Which of 13 bismuth-doped crystals has a change in volume per atom of 1.741 %, within 0.100 %? The change in volume per atom is calculated with PET-OMAD-S in UPET 0.3.1 for one candidate at a time. For each candidate, the distance to the site's neighbours is already available from earlier calculations. Values are listed below.

| candidate | crystal structure | defect | mean distance to neighbours (Å) |
|---|---|---|---|
| Sc5Pb3 | P6_3/mcm | Bi-doped, cell of 32 atoms | 3.1755 |
| La2SnS5 | Pbam | Bi-doped, cell of 32 atoms | 2.7656 |
| Si4GeC | P3m1 | Bi-doped, cell of 24 atoms | 2.3194 |
| Nb3Pb | Pm-3n | Bi-doped, cell of 32 atoms | 2.9671 |
| Cu4SeO | P-43m | Bi-doped, cell of 24 atoms | 2.5394 |
| CdSbS2Br | C2/m | Bi-doped, cell of 30 atoms | 2.8244 |
| Si2Ge3C | P3m1 | Bi-doped, cell of 24 atoms | 2.6071 |
| Si4Ge3Sn | R3m | Bi-doped, cell of 32 atoms | 2.6637 |
| Zr2Hf2N3 | R3m | Bi-doped, cell of 28 atoms | 2.4683 |
| Rh3Sn2S2 | R-3m | Bi-doped, cell of 28 atoms | 2.6536 |
| SiGe | R3m | Bi-doped, cell of 42 atoms | 2.6736 |
| Nb3Sn | Pm-3n | Bi-doped, cell of 32 atoms | 2.9700 |
| NiPdSiGe | Pm | Bi-doped, cell of 32 atoms | 2.7629 |

The choice relies on earlier results for bismuth-doped crystals: where the distance to the site's neighbours is larger, the change in volume per atom is mostly smaller. Candidate 1, Bi-doped Nb3Pb: change in volume per atom -0.004 %. That is too low. Next comes a crystal with a smaller distance to the site's neighbours: Bi-doped SiGe, at 2.6736 Å. It gives 1.766 %. This crystal satisfies the search for 1.741 %. Total: two runs.